## Adjusting the strain along [010] under uniaxial stress to obtain a chosen transverse strain for Zr3HfSe12 (Cm)

To find out at which strain along [010] under uniaxial stress the transverse strain of Zr3HfSe12 (Cm) equals -0.642 % to within 0.060 %, a series of HSE06+D3 calculations was run in VASP. Only the settings -3, -1.5, +1.5 and +3 % were available for the runs.

The first run, at +1.5 %, gives -0.328 %. It is known that a crystal that is stretched in one direction usually shrinks across it. As the current value was too high, this pointed towards +3 %, and that run returned -0.675 %. As this falls within the allowed deviation from -0.642 %, the search stopped here, having taken two runs in total.